Progress on adjusting pressure to bring the lattice parameter a of In2TeSe (R3m) to a target value

For In2TeSe (R3m), the task is to tune the pressure until the lattice parameter a is 3.9377 Å, within 0.0100 Å. Each setting is calculated with PET-OMat-S+D3(BJ) in UPET. Only the settings 0, 2, 4 and 8 GPa are available for runs.

The first run, at 0 GPa, gives 4.1956 Å. Our current value was too high. Physics helps here: pressure usually shortens the lattice parameters. That fixes the side of the next setting, 2 GPa, and the run there gave 4.1192 Å. Drawing a straight line through the last two results puts the target at roughly 6.8 GPa. The next run was therefore at 8 GPa, the nearest available setting, and gives 3.9437 Å. This result is inside the tolerance, so the search is complete.